This section describes a search for the biaxial strain in the (001) plane that brings the volume per atom of AlGaPN (Pmc2_1) to 15.222 Å³, with a tolerance of 0.030 Å³. All runs use PBEsol in VASP. Runs are possible at the following settings only: -1.5, -0.75, 0, +0.75 and +1.5 %.

At 0 %, a value of 15.046 Å³ is obtained in the first run.

The value obtained so far is too low. Since stretching a crystal usually gives it more volume, the next run is made with +0.75 %, which gives 15.216 Å³. The search therefore ends, the target of 15.222 Å³ having been reached within the tolerance after two runs.